The task is to find the strain along [111] under uniaxial stress at which VAg3 (Cu3Au type) has a uniaxial stress of -1.18 GPa, within 0.10 GPa. Each trial is a PBE calculation in VASP. Runs are available at -1, -0.5, +0.5 and +1 % only, so the answer must be sought among these settings.

At -0.5 % the calculation gives -0.57 GPa. Our value is too high at this stage. Since more stretching needs more tensile stress, the next setting to try is -1 %, and it gives -1.16 GPa. This meets the target of -1.18 GPa within the tolerance, and the search ends after two runs.